For CsPbCl3 (cubic perovskite), the share of Cl replaced by I is varied until the formation energy comes within 0.020 eV/atom of -1.146 eV/atom, with each setting calculated in Quantum ESPRESSO at the PBE level. No setting other than 0, 33.3, 66.7 and 100 % can be used in a run.

The search is started at 33.3 %, where -1.416 eV/atom is found. As the value falls short of the target and the direction of change is not yet known, a further run at 100 % is carried out. It yields -1.143 eV/atom.

The search therefore ends, the target of -1.146 eV/atom having been reached within the tolerance after two runs. If the results are interpolated, a value of exactly -1.146 eV/atom corresponds to a setting of about 99.3 %.